## Matching a target density in InGaZnO4 (R3m) by varying the pressure

This search looks for the pressure that brings the density of InGaZnO4 (R3m) to 6.53 g/cm³, with a tolerance of 0.02 g/cm³, using r2SCAN+D3(BJ)-ATM calculations run in the unnamed plane-wave code. The calculations are restricted to the following settings: 0, 2.5, 5 and 10 GPa.

We begin at 10 GPa, which yields 6.75 g/cm³. With the value too high, the choice of the next setting follows from the fact that pressure raises the density. Accordingly, 5 GPa is tried next, and it yields 6.60 g/cm³.

A straight line through the last two runs reaches the target at about 2.7 GPa. The nearest available setting is 2.5 GPa, which gives 6.52 g/cm³. The result is close enough to the target of 6.53 g/cm³, and the search stops after three runs.